I now ask what share of Se replaced by S brings the volume per atom of InCuSe2 (I-42d) to 24.4 Å³, allowing a tolerance of 0.2 Å³. To find out, I carried out a series of PET-OMat-S calculations in UPET. Calculations are available only at the following settings: 0, 25, 50, 75 and 100 %.

The first run, at 0 %, gives 25.4 Å³.

I began at one end of the range of settings, and the result there was too high. All remaining candidates lie on the opposite side, so the second run uses 50 %. It gives 23.5 Å³.

From the last two runs, a linear estimate puts the target at roughly 26 %. At 25 %, the nearest available setting, the result is 24.4 Å³.

This meets the target of 24.4 Å³ within the tolerance, which concludes the search.